### Determination of the biaxial strain in the (0001) plane at which Sc2AlGaN4 (P3m1) attains a prescribed mean nearest-neighbour distance

The aim is to identify the biaxial strain in the (0001) plane for which the mean nearest-neighbour distance of Sc2AlGaN4 (P3m1) equals 1.9749 Å to within 0.0007 Å. This is addressed by calculations with VASP at the PBEsol level. Runs can be carried out at -0.8, 0, +0.8 and +1.6 % and at no other settings.

At 0 %, a value of 1.9727 Å is obtained.

Because stretching a crystal usually moves its atoms apart, and the current value is too low, the search was moved to +0.8 %. There, 1.9763 Å was obtained.

The target of 1.9749 Å lies between the results for 0 % and +0.8 %, which are neighbouring settings, but neither result is within the tolerance. The closest is +0.8 %, with 1.9763 Å. Linear interpolation between the two results reaches the target at about +0.49 %.